# Finding the strain along [11-20] under uniaxial stress at which SrBi2O6 (P-31m) reaches a target median optical transition energy

Sought: the strain along [11-20] under uniaxial stress that brings the median optical transition energy of SrBi2O6 (P-31m) to 6.592 eV, within 0.010 eV. Each run uses PBEsol in VASP. Runs are restricted to 0, +1, +2 and +3 %, and the search is confined to these settings.

A first run at 0 % yields 6.807 eV. The search began at the limit of the available settings, and the result there was too high. With only one direction left open, the next run took +1 % and returned 6.748 eV. The last two runs, joined by a straight line, point to about +3.6 %. At +3 %, the nearest available setting, the result is 6.592 eV. That result is within the tolerance, and the search stops after three runs.